To find which of 10 crystals that contain selenium reaches a band gap of 0.348 eV, to within 0.080 eV, the candidates go through LDA calculations in FLEUR one at a time. These calculations start from structures that had already been relaxed with PBEsol.

For each candidate, the table below gives its mean atomic mass, which is known beforehand.

```
candidate	structure	mean atomic mass (u)
Na2Se	antifluorite	41.7
TaBiSe4	Cmmm	117.6
Ca2SeS	P4/mmm	47.8
Rb2Se	antifluorite	83.3
MgCd3Se2S2	P3m1	72.9
Mg2Zn2SeS3	P3m1	44.3
PtBiSe	P2_13	161.0
Li2CoSe2	P-4m2	46.2
Na8SeS3	Pm-3m	29.9
CaSn3Se3S	Pm-3m	83.1
```

Among crystals that contain selenium, a higher mean atomic mass has mostly gone with a smaller band gap in earlier results, and the search uses this to pick candidates.

First up is Na2Se, which gives 1.880 eV. The value is above the target, so the next choice is TaBiSe4, with a higher mean atomic mass of 117.6 u, and it gives 0.000 eV. The result lies below the target. We move to a crystal with a lower mean atomic mass, Rb2Se (83.3 u), and get 1.615 eV. With a target of 0.348 eV, the search comes up empty. Judging by the results and the rule that shaped the search, a suitable crystal would need a mean atomic mass between 83.3 u and 117.6 u. Among the candidates not yet tried, none lies in that band. The nearest result remains that of TaBiSe4, at 0.000 eV.